# MgWN2 (P6_3/mmc): biaxial strain in the (0001) plane required for a target minimum direct gap

The aim is the biaxial strain in the (0001) plane that brings the minimum direct gap of MgWN2 (P6_3/mmc) to 1.79 eV, within 0.01 eV. Calculations with PBEsol in VASP answer this. Calculations are available only at -1, 0, +1 and +2 %.

We start at +2 %, which gives 1.62 eV. The first run used an extreme setting and gave a value below the target, so only settings on one side remain. The next is +1 %, which gives 1.66 eV. Continuing in the same direction to -1 % gives 1.79 eV, as the last step was not large enough. This meets the target within tolerance, which ends the search.